**Screening crystals that contain cadmium to match a target bulk modulus**

Which of 8 crystals that contain cadmium had a bulk modulus of 54.66 GPa, within 1.00 GPa? To find out, we calculated the bulk modulus of one candidate at a time, using optB88-vdW in CP2K. For each candidate, the formation energy was available from earlier calculations, and we gathered these values into the table below.

```
candidate,structure,formation energy (eV/atom)
Cd4TeSeS2,P4mm,-0.55
CdPbAs2,I-42d,0.00
Ca3Tl2Cd,P-3m1,-0.48
Cd4Te3S,Pm-3m,-0.40
CdGeAs2,I-42d,-0.09
Ga2CdS4,spinel,-0.76
CaCdAu2,Heusler,-0.64
CdPb3Se4,Pm-3m,-0.58
```

We used a trend seen in earlier results for crystals that contain cadmium: those with a higher formation energy mostly had a lower bulk modulus. This guided which candidate we picked.

Our first calculation was for Cd4TeSeS2, which gave 44.05 GPa. Since the value was too low, the next candidate needed a lower formation energy. We took Ga2CdS4 (-0.76 eV/atom), which gave 72.61 GPa. A straight line through the last two results put the target at a formation energy of about -0.63 eV/atom. Of the candidates left, CaCdAu2 came nearest (-0.64 eV/atom), and it gave 67.99 GPa. This was too high, so next we chose a crystal with a higher formation energy: CdPb3Se4, whose formation energy is -0.58 eV/atom. It gave 47.00 GPa. After four runs, the search ended without finding the crystal. The results, together with the rule we followed, put its formation energy between -0.64 eV/atom and -0.58 eV/atom. None of the remaining candidates lay in that window. The nearest value we obtained was 47.00 GPa, for CdPb3Se4.